At which pressure does the mean nearest-neighbour distance of AlGaInP3 (Cm) come to 2.373 Å, to within 0.002 Å? Calculations with GFN1-xTB in tblite are used to find out. Permitted settings for the runs: 0, 1, 2 and 4 GPa.

At 0 GPa, the calculated value is 2.411 Å. Pressure usually brings the atoms closer together, and the value so far is too high. The next run accordingly uses 1 GPa and yields 2.400 Å. A straight line through the last two runs reaches the target at about 3.5 GPa. The nearest available setting is 4 GPa, which gives 2.373 Å. The result is within the tolerance, so no further runs are needed. Total: three runs.